Selecting from crystals that contain lithium by volume per atom

The task is to find, among 12 crystals that contain lithium, a crystal whose volume per atom is 12.21 Å³, within 0.20 Å³. Each candidate is calculated in turn with r2SCAN as implemented in VASP.

The table below lists the known mean atomic mass of every candidate.

```json
[
  {"candidate": "Li2AuSn", "structure": "F-43m", "mean atomic mass (u)": 82.39},
  {"candidate": "LiTaO3", "structure": "cubic perovskite", "mean atomic mass (u)": 47.18},
  {"candidate": "KLiBi2O6", "structure": "R3m", "mean atomic mass (u)": 56.00},
  {"candidate": "Li2AgSn", "structure": "F-43m", "mean atomic mass (u)": 60.12},
  {"candidate": "Na3Li2ReO6", "structure": "C2", "mean atomic mass (u)": 30.42},
  {"candidate": "Li2CS3", "structure": "P6_3/mcm", "mean atomic mass (u)": 20.35},
  {"candidate": "LiPd", "structure": "CsCl type", "mean atomic mass (u)": 56.68},
  {"candidate": "LiW", "structure": "Pmma", "mean atomic mass (u)": 95.39},
  {"candidate": "LiGaPdF6", "structure": "P-31c", "mean atomic mass (u)": 33.01},
  {"candidate": "KLiO", "structure": "half-Heusler", "mean atomic mass (u)": 20.68},
  {"candidate": "Ba2LiReO6", "structure": "Fm-3m", "mean atomic mass (u)": 56.38},
  {"candidate": "NaLiBi2Te4", "structure": "I-4m2", "mean atomic mass (u)": 119.79}
]
```

Earlier results for crystals that contain lithium show a tendency for the volume per atom to be larger when the mean atomic mass is higher. This is used to guide the selection. The first candidate is Li2AuSn, with a volume per atom of 16.99 Å³. Because this is too high, the search moves to Ba2LiReO6, a crystal with a lower mean atomic mass of 56.38 u. Its result is 13.40 Å³. From the last two results, a linear estimate suggests a mean atomic mass of about 47.76 u. We therefore calculate LiTaO3, whose mean atomic mass of 47.18 u is the closest left, and obtain 12.19 Å³. This crystal matches the target of 12.21 Å³ within the tolerance and is the one that was looked for.